# Screening crystals of space group I-4m2 by elastic constant C33

We search 12 crystals of space group I-4m2 for an elastic constant C33 of 76 GPa, within 2 GPa. Each candidate is calculated in turn with PET-OMAD-S in UPET.

The mean nearest-neighbour distance of each candidate is known from earlier calculations:

```
candidate,mean nearest-neighbour distance (Å)
Ge4SnPb,2.567
Cd5TeSe4,2.657
Al3As2P,2.419
Mg5Se2S3,2.486
Be2HgTe2Se,2.432
KLiMgTe2,2.992
In3As2P,2.596
GaIn4As4N,2.460
Ga3As2P,2.408
ZnHg2SeS2,2.463
AlGa4P5,2.357
Ge2Sn3C,2.448
```

Earlier data on crystals of space group I-4m2 show a trend. A larger mean nearest-neighbour distance mostly comes with a lower elastic constant C33. We start with Al3As2P, which gives 105 GPa. The value is above the target, so we pick a larger mean nearest-neighbour distance. Cd5TeSe4 has 2.657 Å and gives 59 GPa. The linear estimate for the mean nearest-neighbour distance is about 2.569 Å. Ge4SnPb comes closest among the remaining candidates, at 2.567 Å. Result: 70 GPa. From a straight line through the last two points, the target lies near a mean nearest-neighbour distance of 2.518 Å. We take Mg5Se2S3, at 2.486 Å, and get 62 GPa. The result for Mg5Se2S3 moved away from the target, against the rule of thumb. The mean nearest-neighbour distance is not all that counts. The search continues. To bring the value up, a crystal with a smaller mean nearest-neighbour distance is chosen. This is Ge2Sn3C (2.448 Å), which gives 96 GPa. To bring the value down, a crystal with a larger mean nearest-neighbour distance is chosen. This is ZnHg2SeS2 (2.463 Å), which gives 77 GPa. This is the crystal sought. The search ends after six runs.